At which pressure does the volume per atom of AlInCdO4 (R3m) reach 12.30 Å³, within 0.02 Å³? To answer this, we ran MACE-MPA-0+D3(BJ) calculations in MACE 0.3.16. We only have calculations at 0, 1.5, 3, 4.5 and 6 GPa, so those are the settings to choose from.

We start at 0 GPa, which gives 12.43 Å³. So far the result is too high. We know that pressure lowers the volume per atom, so the search moves to 3 GPa. That run gives 12.20 Å³.

A linear estimate from the last two runs points to about 1.7 GPa. We use 1.5 GPa, the closest setting available, and get 12.31 Å³. This lands within the tolerance around the target of 12.30 Å³, so no further runs are needed.